Search among crystals that contain oxygen for a given elastic constant C12

Among 14 crystals that contain oxygen, one with an elastic constant C12 of 136.8 GPa, within 5.0 GPa, is sought. The elastic constant C12 is obtained with rigid-ion Morse in LAMMPS 22 Jul 2025, one candidate per run. Earlier calculations provide the mean nearest-neighbour distance of all candidates. They are collected in the table below.

```
candidate,structure,mean nearest-neighbour distance (Å)
MgSiO3,R32,1.86
Mg4SiGeO8,I-4,1.75
Zn5NiO6,P3m1,1.96
BaCaSn2O6,Fm-3m,2.21
Mg3ZnO4,R-3m,2.11
BaSiO3,cubic perovskite,2.08
CaZnO2,R-3m,2.20
Sr3ZrTiO7,I4mm,2.14
MgAl2O4,spinel,1.92
CaZn2O3,I-4m2,2.03
ZrZnO3,R3c,2.02
BaO,rock salt,2.75
Ba2ZrSnO6,Fm-3m,2.24
MgGeO3,R32,1.91
```

The candidates are crystals that contain oxygen. For such crystals that contain oxygen, earlier results link a larger mean nearest-neighbour distance with a lower elastic constant C12 in most cases. The choice relies on this link.

1. For the first candidate, Mg3ZnO4, the elastic constant C12 comes out as 105.5 GPa.
2. Below target. Next is MgAl2O4, chosen for its smaller mean nearest-neighbour distance (1.92 Å), with the result 181.7 GPa.
3. On a linear estimate, the target corresponds to a mean nearest-neighbour distance of about 2.03 Å. Among the candidates not yet tried, CaZn2O3 is closest with 2.03 Å. Its result is 71.6 GPa.
4. Fitting a straight line to the last two points gives a target mean nearest-neighbour distance near 1.96 Å. Zn5NiO6, with 1.96 Å, is the nearest candidate left and gives 140.3 GPa.

With this result the target of 136.8 GPa is met, and the search stops after four runs.